Which of the crystals that contain gold has the c-axis product of resistivity and mean free path I want?

I had 13 crystals that contain gold and wanted one with a c-axis product of resistivity and mean free path of 14.858 ×10⁻¹⁶ Ω m², give or take 0.400 ×10⁻¹⁶ Ω m². Using PBE in VASP, I calculated the c-axis product of resistivity and mean free path for one candidate after another.

The table below lists the volume per atom for every candidate, taken from earlier calculations.

| candidate | structure | volume per atom (Å³) |
|---|---|---|
| AuPd3SnBi | P3m1 | 18.96 |
| Ni3AuSn2 | P-3m1 | 15.31 |
| CuAuSnBi | P3m1 | 22.98 |
| AuMo | CsCl type | 16.88 |
| MnAu2 | I4/mmm | 16.89 |
| VAu4 | I4/m | 17.17 |
| AgAuSn2 | P-3m1 | 23.95 |
| InAuPd3Sn | P3m1 | 17.62 |
| Au5Mo | P-3m1 | 17.60 |
| AuMo2 | P-3m1 | 16.53 |
| NiAuSnBi | P3m1 | 21.76 |
| NiAu | P4/mmm | 14.36 |
| InAu2Sb | P-6m2 | 23.67 |

To pick the next candidate, I leaned on a pattern seen in earlier results for crystals that contain gold: where the volume per atom is larger, the c-axis product of resistivity and mean free path is mostly larger as well.

1. I started with NiAu, which gives 6.632 ×10⁻¹⁶ Ω m².
2. Since the value is too low, I chose CuAuSnBi, with a volume per atom of 22.98 Å³, which is larger. The result is 12.977 ×10⁻¹⁶ Ω m².
3. Falling short of the target, I turned to a crystal with a larger volume per atom, AgAuSn2 at 23.95 Å³. It gives 14.633 ×10⁻¹⁶ Ω m².

This is the crystal I was looking for, and the search ends after three runs.